For Ta2Nb2VN5 (C2/m), the mean nearest-neighbour distance depends on the pressure. Using PBEsol in VASP, we search for the pressure that gives 2.1091 Å, within 0.0009 Å. Consider only 0, 3, 6 and 9 GPa, since runs at any other setting are not possible here.

We begin at 0 GPa and obtain 2.1269 Å. With the value too high, the next setting is chosen on the side indicated by the fact that pressure usually brings the atoms closer together. This is 3 GPa, and the result is 2.1206 Å. The line through the two most recent results meets the target at roughly 8.5 GPa. Rounded to an available setting, this is 9 GPa, giving 2.1091 Å. This lies within the tolerance, and the search ends.

All runs are tabulated below in the order performed.

| pressure (GPa) | mean nearest-neighbour distance (Å) |
|---|---|
| 0 | 2.1269 |
| 3 | 2.1206 |
| 9 | 2.1091 |